**Ga3AlAs4 (P-43m): share of Ga replaced by In required for a given density**

Objective: a density of 4.88 g/cm³ ± 0.02 g/cm³ for Ga3AlAs4 (P-43m), reached by adjusting the share of Ga replaced by In. Method: PET-MAD-S 1.6, run in UPET 0.3.1. Only 0, 33.3, 66.7 and 100 % are available as settings for the runs.

At 33.3 %, the first calculation yields 4.99 g/cm³.

Above target. A run at 0 % is added to determine the direction and returns 4.87 g/cm³.

The search ends at 0 %, where the value is 4.87 g/cm³. Two runs were needed.

Exactly 4.88 g/cm³ would correspond to about 2.8 %, by interpolation between runs.